Among 10 crystals of three elements, we search for one with a median optical transition energy of 5.75 eV within 0.20 eV, calculating each candidate separately with r2SCAN in VASP 6.6.1. The band gap of each candidate is known from earlier calculations and is listed in the table below.

\begin{tabular}{lrr}
\hline
candidate & structure & band gap (eV) \\
\hline
Ba3PdO4 & I4/mmm & 2.4 \\
W3MoO12 & I4mm & 0.7 \\
ScCuS2 & P-4m2 & 1.5 \\
SiC2N4 & Pn-3m & 4.8 \\
Al3Ga5C6 & Pm & 0.9 \\
Nb2MoO8 & Cmm2 & 1.6 \\
VTlF8 & Amm2 & 2.1 \\
ZnGeO3 & R-3 & 3.1 \\
GeSnO4 & I-4 & 3.4 \\
SiPb6O8 & F-43m & 2.6 \\
\hline
\end{tabular}

For crystals of three elements, a larger band gap mostly goes with a higher median optical transition energy, as earlier results show. We use this to choose. Starting with VTlF8, the calculation gives a median optical transition energy of 6.26 eV. To bring the result down, the search picks a crystal with a smaller band gap: Nb2MoO8 (1.6 eV). It gives 5.59 eV. This is the crystal we were looking for, so the search ends.